**NaH4C3N3O4 (P-1): adjusting strain along [001] under uniaxial stress to reach a set band gap**

Task: find the strain along [001] under uniaxial stress at which the band gap of NaH4C3N3O4 (P-1) reaches 4.619 eV, within 0.004 eV. Calculations with PBE+D3(BJ) in VASP 6.6.1 answer this. Runs are possible only at -2, -1, 0, +1 and +2 %.

At -2 %, the first result is 4.529 eV. Run one took an extreme setting and fell short. Settings on one side are all that is left. Trying -1 % gives 4.556 eV. The last two results, joined by a straight line, point to about +1.3 %. At +1 %, the closest setting, the value is 4.601 eV. By a linear estimate, the target lies near +1.8 %. The next run uses the nearest setting, +2 %, and returns 4.618 eV. Here the search ends, since the result is within the tolerance.